Which of 12 crystals that contain sulfur has a Young's modulus of 56.41 GPa, within 1.00 GPa? The Young's modulus is calculated with Stillinger-Weber in LAMMPS, one candidate at a time.

The volume per atom of each candidate is known from earlier calculations, as listed below.

```json
[
  {"candidate": "Zn2HgSeS2 (Cm)", "volume per atom (Å³)": 22.61},
  {"candidate": "CdHgSeS (R3m)", "volume per atom (Å³)": 26.37},
  {"candidate": "ZnHg2SeS2 (P1)", "volume per atom (Å³)": 24.28},
  {"candidate": "Zn3Te2S (I-4m2)", "volume per atom (Å³)": 25.49},
  {"candidate": "Zn4Te2SeS (Pmm2)", "volume per atom (Å³)": 24.94},
  {"candidate": "Zn4CdS5 (R3m)", "volume per atom (Å³)": 20.72},
  {"candidate": "ZnHg3Te2S2 (Cm)", "volume per atom (Å³)": 27.59},
  {"candidate": "Cd4HgS5 (P3m1)", "volume per atom (Å³)": 24.89},
  {"candidate": "Cd2Hg2SeS3 (Cm)", "volume per atom (Å³)": 25.70},
  {"candidate": "Zn2CdHgSe3S (Pm)", "volume per atom (Å³)": 24.40},
  {"candidate": "Zn4Hg2Te4SeS (C2)", "volume per atom (Å³)": 27.58},
  {"candidate": "Zn2Hg6Te6SeS (R3m)", "volume per atom (Å³)": 30.36}
]
```

The choice is guided by earlier results for crystals that contain sulfur: where the volume per atom is larger, the Young's modulus is mostly lower. Starting with Cd2Hg2SeS3 gives 77.95 GPa. That is too high, so a crystal with a larger volume per atom is next: Zn2Hg6Te6SeS, whose volume per atom is 30.36 Å³. It gives 44.51 GPa. Linear estimate: a volume per atom near 28.70 Å³. The closest remaining candidate is ZnHg3Te2S2 at 27.59 Å³, which yields 53.34 GPa. Drawing a straight line through the last two points suggests a volume per atom of roughly 26.63 Å³, so CdHgSeS (26.37 Å³) is next. It gives 73.10 GPa. From the last two results, a straight line points to a volume per atom near 27.40 Å³. Running Zn4Hg2Te4SeS, at 27.58 Å³, gives 55.82 GPa. This crystal is the one sought, matching 56.41 GPa. The search ends after five runs.